The aim was to find the shear strain between [110] and [001] that brings the mean nearest-neighbour distance of MnCo2Si (Heusler) to 2.4147 Å, within a tolerance of 0.0040 Å, on the basis of PBEsol calculations carried out in GPAW. Runs can be carried out only at 0, +2.25, +4.5 and +6.75 %, with no intermediate settings.

Starting at +6.75 %, we obtain 2.3312 Å. With the first run placed at one end of the range of settings and its result too low, all remaining candidates lie on a single side. Among them, +4.5 % comes next, and it gives 2.3589 Å. A straight line through the last two runs reaches the target at about 0.0 %. The nearest available setting is 0 %, which gives 2.4147 Å. With this result inside the tolerance, the search stops, having taken three runs in total.